Our question: among 12 crystals of two elements, which one has a bulk modulus of 206.50 GPa, to within 7.00 GPa? Each candidate is calculated separately with LDA in CP2K 2026.2.

Here is the volume per atom for each candidate, as found in earlier calculations.

```
candidate,structure,volume per atom (Å³)
SnP2,P2_1/m,21.33
CdTe,rock salt,26.62
AlAs,Pa-3,20.45
InAs,wurtzite,27.64
BAs,zinc blende,13.23
Bi3Sb,Pm,33.07
NiSi,CsCl type,10.70
AlAg,P-6m2,15.97
SiO2,R32,15.53
ZrTe2,CdI2 type,28.53
Si3N4,Fd-3m,8.13
BSb,P-6m2,21.97
```

Earlier results for crystals of two elements show that those with a larger volume per atom mostly have a lower bulk modulus. We can use this to guide our choice.

1. Starting with BSb, we get a bulk modulus of 50.98 GPa.
2. To bring the value up toward the target, we try Si3N4, with a smaller volume per atom of 8.13 Å³. The result is 312.59 GPa.
3. If the volume per atom and the result were linked by a straight line, the target would sit at about 13.74 Å³. We choose BAs, whose volume per atom of 13.23 Å³ is closest, and get 143.43 GPa.
4. From a linear estimate through the last two points, the target lay near a volume per atom of 11.33 Å³. The nearest candidate left was NiSi, with 10.70 Å³. Its result was 209.86 GPa.

This lies within the tolerance, so the search ends with this crystal.